This search concerns W3MoB8 (P3m1): which shear strain between [11-20] and [1-100] gives a mean nearest-neighbour distance of 1.9344 Å, within 0.0007 Å? Each run is a PBE calculation in GPAW. Only the settings 0, +1.12, +2.25 and +3.38 % are available, so the search is limited to these values.

We start at 0 % and get 1.9393 Å. The value from the first run, made at the extreme setting, is too high. With only one direction left, we take +1.12 % next. The result is 1.9359 Å. Right direction, but still short. Going on to +2.25 % gives 1.9325 Å. Between the neighbouring settings +1.12 % and +2.25 % lies the target of 1.9344 Å, and neither result is within the tolerance. The nearest is +1.12 %, at 1.9359 Å. Linear interpolation between the two results places the target at roughly +1.6 %.